For AlGa2InO6 (R3), we search for the biaxial strain in the (0001) plane that gives a minimum direct gap of 2.536 eV, with a tolerance of 0.010 eV. The calculations use PBE in VASP. You can pick from -0.75, 0, +0.75 and +1.5 %, and no other settings are possible for the runs.

We start at +0.75 % and get 2.393 eV. The value is below the target, but from a single run we cannot tell the direction. A second run at +1.5 % gives 2.307 eV. From the last two runs, a linear estimate puts the target at roughly −0.50 %. We run at −0.75 %, as close as we can get, and obtain 2.539 eV. That falls within the tolerance, so the search is finished.

All runs from this page are collected below, in the order in which they were done.

| strain (%) | minimum direct gap (eV) |
|---|---|
| 0.75 | 2.393 |
| 1.5 | 2.307 |
| −0.75 | 2.539 |